Picking a crystal from crystals that contain oxygen by its band gap

Which of 11 crystals that contain oxygen has a band gap of 0.74 eV, within 0.09 eV? We calculate the band gap one candidate at a time with PBE+D3(BJ) in GPAW. The table below lists the mean nearest-neighbour distance for each candidate, taken from earlier calculations.

```
candidate  structure  mean nearest-neighbour distance (Å)
ZrGePb2O6       Amm2                                 2.01
SnPbO2          P4mm                                 2.25
AlGa3O6           Cm                                 1.89
NbMoO4            Cm                                 2.04
BaSrH3NO6        P-6                                 1.36
YBiTeO2         I4mm                                 2.49
LaBiS2O       P4/nmm                                 2.52
ZnCdC2O6         R-3                                 1.48
MgZn2CdO4       Amm2                                 2.00
Bi2Se2O       P4/nmm                                 2.59
Ti2CO2         I-4m2                                 1.88
```

Earlier results for crystals that contain oxygen point to a trend. A larger mean nearest-neighbour distance mostly comes with a smaller band gap, so we pick candidates accordingly.

First up is SnPbO2, which gives 0.54 eV.

The result is below the target, which points to a crystal with a smaller mean nearest-neighbour distance. For NbMoO4, with a mean nearest-neighbour distance of 2.04 Å, the value obtained is 0.00 eV.

NbMoO4 does not follow the rule of thumb: its result lies further from the target. Other things besides the mean nearest-neighbour distance matter, and the search continues. Because the result is too low, AlGa3O6 is calculated next. Its mean nearest-neighbour distance of 1.89 Å is smaller, and it yields 2.27 eV.

Drawing a straight line through the two latest results gives a mean nearest-neighbour distance of about 1.99 Å. We take MgZn2CdO4, at 2.00 Å the closest of those left, and get 0.76 eV.

That matches the target within the tolerance. This crystal is the one we were looking for.